The lattice parameter c of Sr2TaAlO6 (P4/mmm) as the pressure is varied

The aim was a lattice parameter c of 7.716 Å for Sr2TaAlO6 (P4/mmm), within 0.006 Å, by varying the pressure. Calculations used r2SCAN in VASP. Only 0, 2, 4, 6 and 8 GPa are available as settings for the runs.

The first run, at 0 GPa, gives 7.813 Å. It is known that pressure usually shortens the lattice parameters. The result so far was too high, so the next setting was 4 GPa. This gave 7.746 Å. A straight line through the last two runs reaches the target at about 5.8 GPa. The nearest available setting is 6 GPa, which gives 7.716 Å. This lies within the tolerance, which ends the search after three runs.